### Screening of crystals of space group R-3m for volume per atom

Calculations with PET-OMat-S in UPET are used to search 15 crystals of space group R-3m for a volume per atom of 14.269 Å³, within 1.000 Å³. One candidate is calculated at a time.

The mean atomic masses of the candidates are known beforehand and are tabulated below.

| candidate | mean atomic mass (u) |
|---|---|
| NaAsH6 | 13.0 |
| CoNi2Cu2 | 60.7 |
| NbW4 | 165.7 |
| Cu3Au | 96.9 |
| K4CdAs2 | 59.8 |
| Co3Ag3Sn2 | 92.2 |
| Zr2Hf2NbN5 | 70.2 |
| LiBiSe2 | 93.5 |
| Mg2ZnCdO4 | 36.3 |
| LaY | 113.9 |
| NaCuBr2 | 61.6 |
| Ni4CuAgSn2 | 80.5 |
| Mn4GeTe5 | 93.0 |
| MnB2 | 25.5 |
| Li6ZnAg | 26.9 |

The selection relies on a trend seen in earlier results for crystals of space group R-3m: those with a higher mean atomic mass mostly have a larger volume per atom.

The first candidate is Co3Ag3Sn2, whose volume per atom comes out as 16.129 Å³. Since the result exceeds the target, the next candidate should have a lower mean atomic mass. This is Ni4CuAgSn2 (80.5 u), which gives 14.024 Å³. This crystal meets the target of 14.269 Å³ within the tolerance and is the one sought.